## Data on LiNbO3 (C2/m): strain along [010] under uniaxial stress and the resulting mean nearest-neighbour distance

The aim is to find the strain along [010] under uniaxial stress at which the mean nearest-neighbour distance of LiNbO3 (C2/m) reaches 1.9733 Å, to within 0.0005 Å. The mean nearest-neighbour distance is calculated with PBEsol in Quantum ESPRESSO. Calculations are available only at the following settings: -1.6, -0.8, 0, +0.8 and +1.6 %.

A first calculation at 0 % gives 1.9683 Å.
The value is too low. As a single run gives no direction, a second is made at +0.8 %, giving 1.9660 Å.
A straight line through the last two runs reaches the target at about −1.74 %. The nearest available setting is −1.6 %, which gives 1.9732 Å.
That is close enough to 1.9733 Å, and no further runs are made. In total three runs were needed.